Finding the biaxial strain in the (110) plane that gives AuPt (P4/mmm) the wanted volume per atom

Here the target is a volume per atom of 16.71 Å³ for AuPt (P4/mmm), within 0.01 Å³, and the quantity we vary is the biaxial strain in the (110) plane. Calculations are done with PBE in SIESTA. Keep in mind that calculations are available only at -1, -0.5, 0, +0.5 and +1 %, so the answer has to be one of these settings.

The calculation at 0 % comes out at 16.78 Å³. So far the result is too high. Recall that stretching a crystal usually gives it more volume. Following that, we try −0.5 % next and obtain 16.75 Å³.

The linear estimate through the last two runs is about −1.17 %. At −1 %, the nearest setting available, the result is 16.72 Å³. The result lies within the tolerance, and we are done.